**The pressure at which TaNi2 (I4/mmm) reaches a target lattice parameter c**

The task: find the pressure at which TaNi2 (I4/mmm) has a lattice parameter c of 7.722 Å, to within 0.006 Å. We compute with WC in GPAW 26.7.0. Runs are possible at 0, 5, 10 and 15 GPa, and at no other setting.

The search begins at 5 GPa, which gives 7.764 Å.

The current result is too high. We use the fact that pressure usually shortens the lattice parameters and choose 10 GPa as the next setting. This run gives 7.723 Å.

This meets the target: at 10 GPa, the value is 7.723 Å, close enough to 7.722 Å after two runs.